The lattice parameter c of LaTaSi2O8 (I-4m2) depends on the pressure. We look for the setting that gives 5.9565 Å, within 0.0020 Å. Each run uses r2SCAN in the unnamed plane-wave code. The runs exist for 0, 2.5, 5 and 7.5 GPa, and for no other settings.

We start at 0 GPa. The result is 5.9845 Å.

Here pressure usually shortens the lattice parameters. Our result is too high, so 5 GPa is the sensible next step. It yields 5.9562 Å. This lies within the tolerance of the target, so the search ends.